**Which of the crystals of four elements meets the band gap requirement**

We look for a crystal with a band gap of 2.8 eV, within 0.1 eV, among 13 crystals of four elements. Candidates are calculated one at a time with PBE, using GPAW 26.7.0. All calculations used structures that had been relaxed beforehand with PBEsol. The table below lists the mean atomic mass of each candidate, which is already known.

| candidate | structure | mean atomic mass (u) |
|---|---|---|
| Lu2CuAgS4 | Pm | 81 |
| BaSrZr2O6 | Amm2 | 50 |
| SrHfBi2Sb4 | P4/mmm | 146 |
| ZrNi2IrSi4 | Pm | 64 |
| AlAs2P2N | P3m1 | 42 |
| Ba6NaLiN2 | P-6m2 | 88 |
| ZrSiN2O | Cm | 33 |
| BaSrTi2O6 | Fm-3m | 42 |
| LuGa2BiO6 | P4/mmm | 62 |
| Cd6PtRuC2 | P4/mmm | 99 |
| GaPb2SbO6 | P4/mmm | 70 |
| GaIn3AsP3 | Pmm2 | 73 |
| Ga4SbAs2P | Pmm2 | 73 |

Since earlier results for crystals of four elements mostly pair a higher mean atomic mass with a smaller band gap, the mean atomic mass of each candidate serves as a guide to its band gap.

First, Ga4SbAs2P is calculated, giving 0.3 eV. The result is below the target. We therefore move to a crystal with a lower mean atomic mass, namely ZrSiN2O (33 u), which gives 2.8 eV. That value is close enough to 2.8 eV, so this crystal is the one sought, found after two runs.